Picking one of the crystals of four elements by its minimum direct gap

Question: which of these 14 crystals of four elements reaches a minimum direct gap of 2.103 eV, within 0.100 eV? We answer it with PBEsol in VASP, one candidate per run.

For each candidate, the volume per atom is known from earlier work. Here are the values.

```json
[
  {"candidate": "YZnGaO4 (R3m)", "volume per atom (Å³)": 12.253},
  {"candidate": "Ba2NbAlO6 (P4/mmm)", "volume per atom (Å³)": 12.796},
  {"candidate": "YV2InO8 (I-4)", "volume per atom (Å³)": 11.283},
  {"candidate": "Sr2HfGeO6 (Fm-3m)", "volume per atom (Å³)": 12.225},
  {"candidate": "TaCu3Se3S (R3m)", "volume per atom (Å³)": 21.475},
  {"candidate": "VInSi2O8 (I-4m2)", "volume per atom (Å³)": 10.152},
  {"candidate": "Y6ScInN8 (R-3m)", "volume per atom (Å³)": 13.679},
  {"candidate": "Cu2GePbS4 (I-4)", "volume per atom (Å³)": 21.212},
  {"candidate": "Ba4BiPO (I4mm)", "volume per atom (Å³)": 33.738},
  {"candidate": "Mg2Cd2SeS3 (Cm)", "volume per atom (Å³)": 24.540},
  {"candidate": "ZrAg2PbS4 (C2/m)", "volume per atom (Å³)": 22.068},
  {"candidate": "Sr2CaSn3O9 (P4/mmm)", "volume per atom (Å³)": 13.290},
  {"candidate": "B4SbAs2P (R3m)", "volume per atom (Å³)": 14.166},
  {"candidate": "La4ZrSi2O12 (R-3)", "volume per atom (Å³)": 11.647}
]
```

This rule holds for crystals of four elements in earlier results: if the volume per atom is larger, the minimum direct gap is mostly smaller. It guides the search.

First we calculate La4ZrSi2O12. Its minimum direct gap is 3.854 eV. This is too high. So we pick a crystal with a larger volume per atom: TaCu3Se3S, with 21.475 Å³. It gives 2.038 eV. This is the crystal we were looking for.